Finding the share of Nb replaced by V that gives Ta3Nb3AsP5 (Cm) its desired lattice parameter c

The aim here is to find the share of Nb replaced by V at which Ta3Nb3AsP5 (Cm) attains a lattice parameter c of 9.8614 Å, to within 0.0100 Å. The answer comes from calculations with PBEsol, run in VASP. Within this study, a crystal can be computed at 0, 33.3, 66.7 and 100 % only.

A first calculation at 0 % yields 9.9893 Å.
Since the first run already used an extreme setting and its result came out too high, there was no choice about the direction of the next step. That step was 66.7 %, with a result of 9.8680 Å.
With this result inside the tolerance, the search is complete after two runs.